Adjustment of pressure to reach a set band gap for Si7Ge (Amm2)

This search determined the pressure at which the band gap of Si7Ge (Amm2) equalled 0.32 eV within 0.01 eV, using PBEsol in VASP. Only the settings 0, 1.5, 3, 4.5 and 6 GPa were open to calculation.

A first calculation at 0 GPa yielded 0.38 eV.

The value from the first run was too high, and that run had already used a setting at the limit of the range. This left settings on one side only. The run with 1.5 GPa gave 0.35 eV.

From the last two runs, a linear estimate placed the target at roughly 3.0 GPa. The nearest setting available was 3 GPa, which gave 0.32 eV.

The target of 0.32 eV was thereby met within the tolerance, and the search ended after three runs.